Goal: a density of 4.29 g/cm³ for SrF2 (fluorite), within 0.01 g/cm³, by varying the biaxial strain in the (110) plane. All runs use PBEsol in VASP. The available settings are -1.2, 0, +1.2 and +2.4 %. Runs at other settings are not possible.

The first run, at +2.4 %, gives 4.23 g/cm³.

The current value is too low. Since stretching a crystal usually lowers its density, the next run uses +1.2 %, which gives 4.29 g/cm³.

This is within the tolerance, so the search ends.